# Search for the pressure that sets the lattice parameter c of ZnAg2SnS4 (I-4)

Using HSE06 in the unnamed plane-wave code, runs at several settings of the pressure are made until the lattice parameter c of ZnAg2SnS4 (I-4) lies within 0.03 Å of 10.85 Å. Calculations are available only at 0, 2, 4 and 8 GPa.

A first calculation at 0 GPa gives 10.94 Å. It is known that pressure usually shortens the lattice parameters. With the value so far too high, the search moves to 4 GPa, which yields 10.66 Å. A linear estimate from the last two runs places the target near 1.3 GPa. The closest setting that can be run is 2 GPa, and it gives 10.80 Å. The results for 0 GPa and 2 GPa, two neighbouring settings, lie on either side of 10.85 Å and both miss the tolerance. The best available setting is 2 GPa, giving 10.80 Å. By linear interpolation, the target corresponds to approximately 1.3 GPa.